Log: screening crystals that contain magnesium by Young's modulus

Goal: among 15 crystals that contain magnesium, one with a Young's modulus of 60.82 GPa, within 5.00 GPa. I run PBE in the unnamed code on the candidates one after the other. The formation energy for every candidate is known from previous runs. Here they are:

```
candidate      structure  formation energy (eV/atom)
Mg3ZnSe4           Pm-3m                      -1.023
Mg2ZnCdSe4            Pm                      -0.952
Mg2SnO4           spinel                      -2.224
MgZn4S5              R3m                      -0.935
MgZn3Cd2Se3S3       P31m                      -0.763
BaMgCd4Sb4          P2/m                      -0.325
MgZn2Se3            Pmm2                      -0.880
MgZnO2              P3m1                      -2.024
MgZn3Cd2O6            C2                      -1.453
MgCd2Se2S          I-4m2                      -0.843
La4Mg3Zn           Im-3m                      -0.147
MgGeO3              C2/m                      -2.111
LiMgC12           P6/mmm                       0.012
Mg2SnSe3           P-3m1                      -0.934
MgZn2HgTe4         P-4m2                      -0.478
```

Previous results for crystals that contain magnesium link a higher formation energy with a lower Young's modulus in most cases, and I choose the next candidate with that in mind.

First run: MgZn3Cd2Se3S3, with a Young's modulus of 55.25 GPa.

That falls short, so I went to a lower formation energy with MgCd2Se2S (-0.843 eV/atom): 43.39 GPa.

MgCd2Se2S went the wrong way, contrary to the rule of thumb. Clearly the formation energy is not the only factor. To bring the value up I chose Mg3ZnSe4, whose formation energy of -1.023 eV/atom is lower. Its result is 97.84 GPa.

The linear estimate from the last two results is a formation energy of about -0.901 eV/atom. The closest remaining candidate is MgZn2Se3, at -0.880 eV/atom, which gives 58.61 GPa.

That matches 60.82 GPa within tolerance, so I have my crystal.